The aim is a longitudinal speed of sound of 4.91 km/s (within 0.20 km/s) among 12 crystals that contain oxygen. SevenNet-l3i5 calculations in SevenNet 0.13.0 treat one candidate at a time. The table below lists the volume per atom of each candidate, known from earlier calculations.

```
candidate             structure  volume per atom (Å³)
CsLaBi2O7                P4/mmm                  18.1
SrRu2PbO6                Pmn2_1                  12.7
Na4InBH8Cl2O8             P-4m2                  12.2
MgTiO3         cubic perovskite                  11.3
VGaSi2O8                  I-4m2                   9.8
YScTi2O7                     C2                  14.2
NbAlO4                   I4_1/a                  10.0
Hf2NbO6                   P-3m1                  10.8
GaSbO4                   P3_121                  16.4
HfGeN2O                      Cm                  16.0
AlRuBi2O6                   R-3                  11.9
SnSiO4                   C222_1                  17.5
```

Guided by earlier results for crystals that contain oxygen, in which a larger volume per atom mostly accompanies a lower longitudinal speed of sound, the search picks candidates accordingly. The calculation for SrRu2PbO6 comes first and returns 5.49 km/s. A larger volume per atom is needed, and YScTi2O7 (14.2 Å³) is calculated next, returning 7.04 km/s. The result for YScTi2O7 moved away from the target, against the rule of thumb, so volume per atom is not the only factor. The search continues. Since the value is too high, SnSiO4 is tried next, having a larger volume per atom of 17.5 Å³. It yields 2.99 km/s. Following a straight line through the last two results points to a volume per atom of roughly 15.9 Å³. The nearest candidate, HfGeN2O with 16.0 Å³, gives 4.90 km/s. With this, the crystal sought is found after four runs.